### The elastic constant C44 of crystals with the cubic perovskite structure that contain fluorine and the search for a match

We want a crystal with an elastic constant C44 of 19 GPa, to within 1 GPa, from a list of 8 crystals with the cubic perovskite structure that contain fluorine. The calculations, with PET-OMat-S in UPET, go one candidate at a time.

Here is the mean nearest-neighbour distance for each candidate, as found in earlier calculations.

\begin{tabular}{lr}
\hline
candidate & mean nearest-neighbour distance (Å) \\
\hline
KCdF3 & 2.4195 \\
CsMnF3 & 2.3805 \\
RbCaF3 & 2.4452 \\
CsSnF3 & 2.6002 \\
KMgF3 & 2.1942 \\
KMnF3 & 2.3080 \\
KSnF3 & 2.5593 \\
CaTlF3 & 2.4426 \\
\hline
\end{tabular}

Among crystals with the cubic perovskite structure that contain fluorine, a larger mean nearest-neighbour distance has mostly gone together with a lower elastic constant C44 in earlier results, and the search makes use of this.

1. The calculation for KMnF3, the first candidate, gives 23 GPa.
2. The last result lies above the target, which calls for a larger mean nearest-neighbour distance. The candidate CsMnF3, at 2.3805 Å, yields 31 GPa.
3. Contrary to what the mean nearest-neighbour distance suggested, CsMnF3 takes the result further from the target. The rule of thumb has its limits, and we carry on. To bring the value down toward the target, we take KSnF3, with a larger mean nearest-neighbour distance of 2.5593 Å. Its result is 8 GPa.
4. Following a straight line through the latest pair of results gives a mean nearest-neighbour distance of about 2.4738 Å. At 2.4452 Å, RbCaF3 is the closest candidate left, and it gives 20 GPa.

The target of 19 GPa has now been reached closely enough, and this crystal ends the search after four runs.